Volume per atom of AlFeCo2 (Heusler) as a function of biaxial strain in the (001) plane

The aim is to find the biaxial strain in the (001) plane at which the volume per atom of AlFeCo2 (Heusler) reaches 11.11 Å³, within 0.02 Å³. This is determined by calculations with r2SCAN in the unnamed code. The admissible settings for a run are limited to -3, -2, -1 and 0 %.

A first calculation at 0 % gives a value of 11.33 Å³. At this stage the result was too high. It is known that stretching a crystal usually gives it more volume. Accordingly, the search moved to −2 %, where the calculated value was 11.12 Å³. The run at −2 % gives 11.12 Å³, which meets the target. In total, two runs were made.